### Locating the pressure at which AlN (wurtzite) attains a given Young's modulus

The aim was to find the pressure for which AlN (wurtzite) has a Young's modulus of 307.8 GPa, to a tolerance of 0.3 GPa. Calculations were carried out with PBEsol in Quantum ESPRESSO. Runs are available at 0, 5, 10, 15 and 20 GPa and at no other settings.

The first run was performed at 10 GPa and gave 306.9 GPa. The result lies below the target. To establish the trend, a second point was calculated at 0 GPa, giving 299.0 GPa. Since the change was in the wrong direction, the next run was placed on the other side, at 15 GPa, which yielded 308.4 GPa. Although the target of 307.8 GPa is bracketed by the results for 10 GPa and 15 GPa, two neighbouring settings, neither lies within the tolerance, so the search stops without a match. The closest result is 308.4 GPa, obtained with 15 GPa. Interpolating linearly, the target would be reached at roughly 13.0 GPa.